Sought is the crystal among 10 crystals of four elements with a band gap of 2.24 eV, within 0.20 eV. The band gap is calculated one candidate at a time with r2SCAN0 in the unnamed code. Relaxation of the crystal structures had been carried out with PBE in advance. Known values of the mean atomic mass for all candidates are as follows.

| candidate | mean atomic mass (u) |
|---|---|
| In4SbAsP2 (R3m) | 89.74 |
| NaTi2BiO6 (P4mm) | 42.37 |
| BaSrTi2O6 (Amm2) | 41.67 |
| ZnPbTeSe (R3m) | 119.79 |
| SiGeN2O (P2_1) | 28.95 |
| NaTi2BiO6 (C2/m) | 42.37 |
| ZnCdTeSe (R3m) | 96.09 |
| Ba2ScSbO6 (Fm-3m) | 53.74 |
| ZrTiPb2O6 (I4mm) | 64.95 |
| ScAl3In2N6 (Cm) | 36.63 |

Earlier results for crystals of four elements show that those with a higher mean atomic mass mostly have a smaller band gap. This is used to guide the choice of candidates. Ba2ScSbO6 is calculated first, giving 6.18 eV. This is too high, so a crystal with a higher mean atomic mass is taken next: ZnPbTeSe, with 119.79 u. It gives 2.20 eV. With two runs made in total, this crystal is identified as the one sought.